At what biaxial strain in the (001) plane does InP (zinc blende) get a volume per atom of 25.70 Å³, within 0.03 Å³? Calculations with PBEsol in GPAW 26.7.0 answer that. Keep in mind that calculations could only be done for -1, 0, +1 and +2 %.

The first run, at 0 %, gives 25.28 Å³. Here the physics helps: stretching a crystal usually gives it more volume. With the current value too low, the search moves to +2 %, giving 25.70 Å³. With that, the target is met within tolerance and no further runs are needed.